The aim is to find, among 12 crystals of space group R3m, one with a volume per atom of 28.285 Å³ (tolerance 0.400 Å³). Each candidate is calculated in turn with r2SCAN+D3(BJ) in VASP. Known beforehand for each candidate is its mean atomic mass:

| candidate | mean atomic mass (u) |
|---|---|
| TeCO | 51.87 |
| Sc4SbAs3Te4Se8 | 83.43 |
| TaS2 | 81.69 |
| AlGa2InAs4 | 72.62 |
| NbTe2 | 116.04 |
| HfMoS4 | 67.11 |
| Sb2Te2Se | 115.54 |
| MoTeS | 85.20 |
| BiSbTe2Se | 132.98 |
| Mg2PBr | 39.87 |
| GaAuIN | 101.90 |
| ReMoS4 | 68.40 |

In crystals of space group R3m, the mean atomic mass and volume per atom have mostly moved together in earlier results: a higher mean atomic mass, a larger volume per atom. That is used to pick the next candidate.

I started with BiSbTe2Se. Result: 31.830 Å³. Since the value is too high, a lower mean atomic mass is needed. Sb2Te2Se, with 115.54 u, gives 30.608 Å³. Linear estimate from the last two points: mean atomic mass about 82.39 u. Nearest candidate left: TaS2 at 81.69 u. Result: 19.422 Å³. Fitting a line through the last two results gives a mean atomic mass of roughly 108.51 u. Of the remaining crystals, GaAuIN comes closest with 101.90 u, and gives 21.137 Å³. Result after four runs: no hit. Based on the values so far and the search rule, the crystal being sought should have a mean atomic mass between 101.90 u and 115.54 u, but none of the untried candidates falls in that range. Closest was Sb2Te2Se at 30.608 Å³.